The question here is at which biaxial strain in the (010) plane the mean nearest-neighbour distance of TaVSb2O10 (Amm2) reaches 1.844 Å, within 0.001 Å. We answer it with PET-MAD-S 1.6 calculations in UPET. The settings we can run are 0, +0.75, +1.5 and +2.25 %, and those are the only ones available to us.

At 0 %, our first calculation comes out at 1.830 Å.

Here the physics tells us where to go: stretching a crystal usually moves its atoms apart. Our value is too low, so we step to +0.75 % and get 1.835 Å.

A straight line through the last two runs reaches the target at about +2.10 %. The nearest setting we can use is +2.25 %, and it gives 1.844 Å.

This is close enough to 1.844 Å, and we can stop after three runs.